### SrSnO3 (I4/mcm): setting the band gap by means of biaxial strain in the (001) plane

At which biaxial strain in the (001) plane does SrSnO3 (I4/mcm) attain a band gap of 1.48 eV, within a tolerance of 0.05 eV? Calculations with PBEsol in VASP 6.6.1 are used to answer this. Calculations are available only at the following settings: -3, -1.5, 0, +1.5 and +3 %.

At 0 %, the starting point, the calculation returns 1.82 eV.

The target has been exceeded. A second point is needed to determine the direction, so a run at +1.5 % follows, giving 1.57 eV.

The direction of the last step was correct, though the target was not yet reached. A run at +3 %, further along, yields 1.34 eV.

Since +1.5 % and +3 % are neighbours and their results fall on either side of 1.48 eV without meeting the tolerance, no further setting remains to be tried. Of the two, +1.5 % comes closest, with 1.57 eV. Interpolating linearly gives an estimate of about +2.1 %.